Finding the biaxial strain in the (001) plane that gives ZrO2 (P4_2/nmc) a chosen minimum direct gap

For ZrO2 (P4_2/nmc), we search for the biaxial strain in the (001) plane at which the minimum direct gap equals 4.217 eV within 0.008 eV. All runs use LDA in Elk. All structures were relaxed with PBEsol before these calculations. The set of possible settings consists of -2.4, -1.6, -0.8 and 0 % and nothing in between.

The search begins at -0.8 %, which gives 4.112 eV. The result lies below the target. To find the direction, we run at -2.4 %, which yields 4.217 eV. That is close enough to the target 4.217 eV, and the search ends. It takes two runs in total.